Among 13 crystals that contain sulfur, the aim was to find one with a formation energy of −0.6111 eV/atom, within 0.0500 eV/atom. Each candidate was calculated separately with PBE in VASP. The known mean atomic mass of the candidates is listed in the next table.

| candidate | mean atomic mass (u) |
|---|---|
| Nb2Pd3S8 (Pbam) | 59 |
| MgSn2Se2S (P-3m1) | 75 |
| NaBiSeS (R3m) | 86 |
| MgMnS2 (Cm) | 36 |
| Pb2TeS (R-3m) | 144 |
| TiMoSeS (P3m1) | 64 |
| Hg5Te2SeS2 (I4mm) | 140 |
| ZrWS2 (Pmm2) | 85 |
| Au3Bi2PS6 (P-3m1) | 103 |
| LiAlS2 (R3m) | 25 |
| Mg4TeS3 (Amm2) | 40 |
| Zn7HgSe7S (Pm) | 78 |
| TiSnS4 (P-4m2) | 49 |

Earlier results showed a trend for crystals that contain sulfur: those with a higher mean atomic mass mostly had a higher formation energy. This guided which candidate was tried.

For the first candidate, MgMnS2, the formation energy was −0.8526 eV/atom.

The value was too low. The next candidate therefore had a higher mean atomic mass: Nb2Pd3S8, with 59 u, which gave −0.7166 eV/atom.

A linear estimate based on the last two results gave a mean atomic mass of about 77 u. The closest remaining candidate, Zn7HgSe7S at 78 u, gave −0.6341 eV/atom.

This matched the target of −0.6111 eV/atom, and the search was stopped.